I looked for the strain along [110] under uniaxial stress that brings the uniaxial stress of CuBSe2 (I-42d) to 1.89 GPa, within 0.40 GPa, using PBEsol in the unnamed code and trying one setting after another. Runs are possible only at -3, -1.5, +1.5 and +3 %, so that is the set of settings to choose from.

My starting point was -3 %, and the result there was -4.79 GPa. The value so far was too low, and since more stretching needs more tensile stress, the next setting had to lie on the side that corrects this. I chose -1.5 %, which gave -2.31 GPa.

The last two runs, joined by a straight line, point to about +1.0 %. I ran the nearest setting available, +1.5 %, which came out at 2.10 GPa. Since this lies within the tolerance, the search was complete after three runs.